# Finding the strain along [001] under uniaxial stress that gives SrO (rock salt) a chosen volume per atom

In this search, the setting that changes is the strain along [001] under uniaxial stress, and the goal is a volume per atom of 17.47 Å³ for SrO (rock salt), within 0.02 Å³. All runs use CHGNet 0.3.0 in the chgnet package. It helps to keep in mind that the calculations cover just -2, -1, 0, +1 and +2 %, and nothing beyond these settings.

Starting at 0 %, the calculation returns 17.62 Å³.

With the current result too high, physics offers a clear hint: stretching a crystal usually gives it more volume. Following that hint, the search moves to -2 %, which gives 17.47 Å³.

The target of 17.47 Å³ has now been reached closely enough, and the search finishes after two runs.